Search over strain along [0001] under uniaxial stress for a given density of InAs (wurtzite)

Which strain along [0001] under uniaxial stress brings the density of InAs (wurtzite) to 5.359 g/cm³, within 0.005 g/cm³? Calculations with rMS-RPBEl, done in VASP, settle this. Calculations can be done at 0, +1, +2 and +3 % and at no other setting.

The first run, at 0 %, gives 5.394 g/cm³.

The value is too high. We know that stretching a crystal usually lowers its density. So we move to +1 %. The result is 5.362 g/cm³.

The target 5.359 g/cm³ is met within the tolerance. The search ends here.